**Finding the pressure at which ScAlGa2N4 (Pm) reaches the wanted band gap**

The question here is at which pressure the band gap of ScAlGa2N4 (Pm) reaches 3.37 eV, within 0.01 eV. I answered it with r2SCAN+rVV10 calculations in VASP. The structures used here come from an earlier relaxation with r2SCAN, not with the method used for these values. Keep in mind that we can run it at 0, 2, 4 and 6 GPa, and at no other setting.

The first run was at 2 GPa, with a result of 3.24 eV. That is too low, and from one run alone it isn't clear which way to go, so the second run was at 0 GPa. It gave 3.17 eV. The linear estimate from the two latest runs is about 5.7 GPa. At 6 GPa, the nearest setting available, the result was 3.38 eV. This result is close enough to 3.37 eV, so no further runs are needed. The search took three runs in total.